Calculations with r2SCAN in the unnamed plane-wave code, done one candidate at a time, are used to find which of 8 crystals of space group R3m has a density of states near the Fermi level of 0.08 states/eV per atom within 0.01 states/eV per atom.

Below, the volume per atom of each candidate is given as found in earlier calculations.

```
candidate,volume per atom (Å³)
Ga2In2As3N,22.18
Cu2HN,9.60
ZrHfCN,12.32
AlInSbN,21.59
ZnTlAsSe,26.90
TiNbC,13.67
Hf2InC,17.61
NaMoSO,13.63
```

For crystals of space group R3m, earlier results show that the density of states near the Fermi level is mostly lower where the volume per atom is larger. This rule guides which candidate comes next. For TiNbC, the first candidate, the calculation gives 0.70 states/eV per atom. Too high a value calls for a larger volume per atom. The candidate ZnTlAsSe, with 26.90 Å³, is calculated next and gives 0.02 states/eV per atom. Since the result falls short of the target, AlInSbN follows, its volume per atom being smaller at 21.59 Å³. The result is 0.17 states/eV per atom. Since the result exceeds the target, Ga2In2As3N follows, its volume per atom being larger at 22.18 Å³. The result is 0.08 states/eV per atom. That value meets the target of 0.08 states/eV per atom, so this crystal is the one looked for.